Matching a set band gap within crystals of space group F-43m

Among 9 crystals of space group F-43m, a band gap of 1.43 eV (tolerance 0.08 eV) is sought. Each candidate is calculated in turn with LDA using GPAW. The structures used here come from an earlier relaxation with PBE.

For all candidates, the mean atomic mass is known beforehand:

```
candidate   mean atomic mass (u)
HgSO4                         49
RbLaMgMoO6                    44
KLaMgMoO6                     39
BaNaHfBiO6                    64
CuIr2P2I2                    109
KLaMgWO6                      48
NiCuPdSn                      87
NaLaMgMoO6                    38
InNiCuPd                      86
```

For crystals of space group F-43m, previous results link a higher mean atomic mass to a smaller band gap in most cases, which informs the next choice. Run 1 is KLaMgMoO6. Its band gap is 1.86 eV. To bring the value down, HgSO4 is taken next, with a higher mean atomic mass of 49 u. It gives 1.49 eV. It matches the target of 1.43 eV. Search complete after two runs.